The mean nearest-neighbour distance of NbCoSb (half-Heusler) as a function of biaxial strain in the (001) plane

Using VASP with PBEsol, we search for the biaxial strain in the (001) plane giving NbCoSb (half-Heusler) a mean nearest-neighbour distance of 2.5624 Å, within 0.0010 Å. The available settings are 0, +0.8, +1.6 and +2.4 %, and runs are limited to these.

Starting at +2.4 %, the calculation yields 2.5807 Å. The value so far is too high. Since stretching a crystal usually moves its atoms apart, the next run uses +1.6 %, which gives 2.5716 Å. A straight line through the last two runs reaches the target at about +0.79 %. The nearest available setting is +0.8 %, which gives 2.5628 Å. That is close enough to the target of 2.5624 Å, and the search stops here.